We want to find the strain along [1-100] under uniaxial stress at which HfNbCN (R3m) has a transverse strain of −0.73 %, to within 0.07 %, using r2SCAN calculations in VASP. Calculations are available only at the following settings: -3, -1.5, +1.5 and +3 %.

At −1.5 %, the first run gives 0.38 %.

With the result too high, we can rely on a simple physical fact: a crystal that is stretched in one direction usually shrinks across it. The setting that this suggests next is +3 %, and it gives −0.69 %. Since this agrees with −0.73 % within the tolerance, the search is complete after two runs.